A survey of crystals that contain aluminium in search of a wanted Young's modulus

The question here is which of 10 crystals that contain aluminium has a Young's modulus of 135.6 GPa, within 9.0 GPa. The Young's modulus is calculated with r2SCAN+D4 in the unnamed code, one candidate at a time. For each candidate the mean nearest-neighbour distance is already known from earlier calculations. These values are collected below.

```
candidate	mean nearest-neighbour distance (Å)
GaAlSb2 (Pmn2_1)	2.6492
Al2GaInO6 (R3)	1.9123
Al3BN4 (P-43m)	1.7359
AlIn3BiAs3 (Amm2)	2.6175
GaAlAs2 (R3m)	2.4466
AlGaS3 (R3c)	2.3667
Al4AsP3 (Amm2)	2.3746
Al3BAs4 (P-43m)	2.2619
GaAlP2 (Pmn2_1)	2.3565
Al4TeSe2S (P3m1)	2.4689
```

Earlier results for crystals that contain aluminium show that those with a larger mean nearest-neighbour distance mostly have a lower Young's modulus. This guides the choice of the next candidate.

Starting with GaAlSb2, we obtain 84.7 GPa. The value lies below the target, so the next candidate should have a smaller mean nearest-neighbour distance. We choose GaAlAs2 (2.4466 Å) and obtain 116.0 GPa. Joining the two most recent results by a straight line, the target should lie at a mean nearest-neighbour distance of roughly 2.3197 Å. We therefore try GaAlP2 (2.3565 Å) and obtain 136.9 GPa. It matches the target of 135.6 GPa, and the search stops with this crystal.